## Search among crystals that contain yttrium for a set formation energy

Task: find which of 16 crystals that contain yttrium has a formation energy of -1.847 eV/atom, within 0.100 eV/atom. The formation energy is calculated for one candidate at a time, with PBEsol in the unnamed code. Volume per atom for each candidate, known from earlier calculations:

\begin{tabular}{lrr}
\hline
candidate & structure & volume per atom (Å³) \\
\hline
YTlAgAuO4 & P-6m2 & 16.20 \\
YTiTa2O8 & C2 & 11.22 \\
GdYGe2 & Amm2 & 22.33 \\
YAgO2 & P6\_3/mmc & 16.15 \\
YMgAu & P-62m & 21.58 \\
YSc2In2N5 & P1 & 12.36 \\
Y3CuN & Pm-3m & 20.58 \\
YHf2B6 & R-3m & 10.36 \\
YMnGa & P4/nmm & 18.92 \\
YScN2 & C2/m & 12.77 \\
Y2ReO5 & P4/n & 12.43 \\
SmY & NiAs type & 32.18 \\
Y2AlGaCo8 & Cmmm & 13.68 \\
Y7ScIn4N12 & I4/mmm & 13.56 \\
Y3ScAl4In4N12 & P3m1 & 11.49 \\
YInPt2Sb & P4/nmm & 22.00 \\
\hline
\end{tabular}

Earlier results for crystals that contain yttrium show that a larger volume per atom mostly goes with a higher formation energy. This guides the choice. Run 1 is YMgAu. The formation energy comes out at -0.445 eV/atom. Above target. Next candidate: YScN2, whose volume per atom is smaller at 12.77 Å³. Result: -1.895 eV/atom. This is the crystal in question, and the search is done.